This section searches 11 films with (100) faces that contain oxygen for one with an electron affinity of 4.1 eV, within 0.2 eV, calculating one candidate at a time with WC in SIESTA 5.4.2.

From earlier calculations, the band gap of every candidate is already known, as listed below.

| candidate | crystal structure | film | band gap (eV) |
|---|---|---|---|
| LaVO4(100) | I4_1/amd | 11.3 Å | 2.83 |
| La4Y2O9(100) | C2/m | 13.5 Å | 1.93 |
| GeSnO4(100) | Cmmm | 6.5 Å | 0.84 |
| Mg5ZnO6(100) | – | 13 Å, Mg at the surface | 3.41 |
| Mg3ZnSn2O6(100) | – | 13 Å, Sn at the surface | 1.70 |
| LiCuO2(100) | C2/m | 5.0 Å | 0.25 |
| Mg3ZnCd2O6(100) | – | 13 Å, Cd at the surface | 0.54 |
| K2HBrO(100) | P2_1/m | 19.0 Å | 3.67 |
| HfTiO4(100) | I-4m2 | 7.8 Å | 2.97 |
| Y2Si3N4O3(100) | P-42_1m | 7.6 Å | 1.39 |
| TiO2(100) | rutile | 13.9 Å | 2.11 |

Earlier results for films with (100) faces that contain oxygen show that those with a larger band gap mostly have a smaller electron affinity. This guides the choice of candidates.

First comes HfTiO4(100), whose electron affinity comes out as 3.8 eV. Too low. Moving to a smaller band gap, the next choice is LaVO4(100) (2.83 eV), which yields 4.1 eV. This is the crystal that was looked for, and the search ends here.